Which of 10 crystals of space group R3m has a minimum optical phonon frequency of 58 cm⁻¹, within 5 cm⁻¹? Candidates were calculated one at a time using PET-OMAD-S+D3(BJ) in UPET.

The mean nearest-neighbour distance of each candidate was already known from earlier calculations and is listed below.

| candidate | mean nearest-neighbour distance (Å) |
|---|---|
| Y2Al2In3N7 | 2.244 |
| Sb2TeSeS | 2.791 |
| GaInSb2 | 2.662 |
| Al2AsP | 2.371 |
| WPBr | 2.472 |
| HfSiC2 | 1.954 |
| Al7Sb2As5 | 2.468 |
| SnPbSb2 | 2.836 |
| WS2 | 2.389 |
| Be3CdSe3S | 2.212 |

Earlier results for crystals of space group R3m showed that those with a larger mean nearest-neighbour distance mostly had a lower minimum optical phonon frequency. This trend was used to choose the next candidate.

The first candidate was HfSiC2, with a minimum optical phonon frequency of 126 cm⁻¹. With the result too high, the search moved to a larger mean nearest-neighbour distance: Y2Al2In3N7 (2.244 Å), which gave 61 cm⁻¹. The result met the target of 58 cm⁻¹ within the tolerance, so this was the crystal being sought.